Which of 11 crystals that contain lead reaches a maximum zone-centre phonon frequency without LO shift of 570.4 cm⁻¹, within 30.0 cm⁻¹? We answer by computing candidates in turn with r2SCAN+rVV10 in the unnamed code. The table gives the mean nearest-neighbour distance of the candidates, taken from earlier calculations.

```
candidate	structure	mean nearest-neighbour distance (Å)
PbSbS2Br	C2/m	2.715
TaInPb2O6	P4/mmm	2.149
ScPb2SbO6	P4/mmm	2.151
TiSnPb2O6	P4mm	2.049
HgPb3O4	P4/mmm	2.369
PbAs2Te2O2	R-3m	2.571
PbS	rock salt	2.971
CdPbI4	P3m1	3.117
WPbSe4	I4_1/a	2.445
SiPbS4	P-4m2	2.334
TaNbAl2Pb4O12	I4/mmm	2.080
```

Previous results on crystals that contain lead indicate that the maximum zone-centre phonon frequency without LO shift is mostly lower where the mean nearest-neighbour distance is larger. The search relies on this trend. The first candidate is TaInPb2O6. Its maximum zone-centre phonon frequency without LO shift comes out as 782.9 cm⁻¹. The value lies above the target, so we move to a larger mean nearest-neighbour distance. WPbSe4 has 2.445 Å and gives 303.0 cm⁻¹. A linear estimate from the last two results suggests a mean nearest-neighbour distance near 2.280 Å. The closest remaining candidate is SiPbS4, with 2.334 Å. Its result is 570.0 cm⁻¹. This crystal is therefore the one sought, and the search ends.